On the biaxial strain in the (0001) plane required for a prescribed mean nearest-neighbour distance of AlGaInP3 (P3m1)

For AlGaInP3 (P3m1), the biaxial strain in the (0001) plane is sought at which the mean nearest-neighbour distance comes to 2.402 Å, with a tolerance of 0.001 Å. The runs are PBE calculations performed in VASP. Only the settings -3, -2, -1 and 0 % are accessible to the calculations.

The first run, at 0 %, gives 2.410 Å. The current value is too high. It is known that stretching a crystal usually moves its atoms apart. The search therefore moves to −1 %, which yields 2.404 Å. The change was in the right direction but insufficient, so the next run is made further on, at −2 %. It yields 2.398 Å. Between −2 % and −1 %, two neighbouring settings, the result passes through the target value of 2.402 Å, yet neither setting gives a result within the tolerance. −1 % is the closer of the two, with 2.404 Å. By linear interpolation, the target would be reached at about −1.3 %.